In search of the right biaxial strain in the (001) plane: the band gap of ZrHf3O8 (P-4m2)

At which biaxial strain in the (001) plane does the band gap of ZrHf3O8 (P-4m2) reach 4.492 eV, within 0.010 eV? Calculations with optB88-vdW in VASP are used to answer this question. The geometries were not optimised in these calculations but taken from an earlier relaxation with PBE. Within this study, a crystal can be computed at -3, -2, -1 and 0 % only.

Starting at 0 % gives a value of 4.342 eV.

Since the first run already used an extreme setting and its result came out too low, there was no choice about the direction of the next step. That step was −1 %, with a result of 4.414 eV.

On a linear estimate from the last two runs, the target lies near −2.1 %. The nearest setting on offer is −2 %, with a result of 4.487 eV.

That is close enough to the target of 4.492 eV, so the search stops after three runs.